Among 11 crystals of space group C2/m, one is sought whose density lies within 0.1 g/cm³ of 5.9 g/cm³. Candidates are calculated one after the other, using PET-OMat-S+D3(BJ) in UPET 0.3.1. Each candidate is listed below with its mean atomic mass, which is already known.

| candidate | mean atomic mass (u) |
|---|---|
| YSc4N5 | 33.9 |
| TiO2 | 26.6 |
| Rb4PdPtC4 | 69.1 |
| Mg2As2O7 | 28.2 |
| Li2AlCoO4 | 20.5 |
| Bi6Te7Se2 | 153.7 |
| Zn2As2O7 | 35.7 |
| Zr3HfO8 | 48.3 |
| HfSn3S8 | 65.9 |
| Y2ScAlN4 | 38.2 |
| SbAsS3 | 58.6 |

The choice is guided by earlier results for crystals of space group C2/m. In these, a higher mean atomic mass mostly comes with a higher density.

Starting with Mg2As2O7 gives 3.9 g/cm³. Below the target. The search turns to Rb4PdPtC4, whose mean atomic mass is 69.1 u, a higher value. Its result is 4.4 g/cm³. The result is below the target. The next candidate should have a higher mean atomic mass. Bi6Te7Se2, at 153.7 u, gives 7.8 g/cm³. This search ends with no crystal found. It used three runs. The wanted mean atomic mass is expected between 69.1 u and 153.7 u, based on the results and the search rule. The candidates not yet computed all fall outside that range. The best result is 4.4 g/cm³, obtained for Rb4PdPtC4.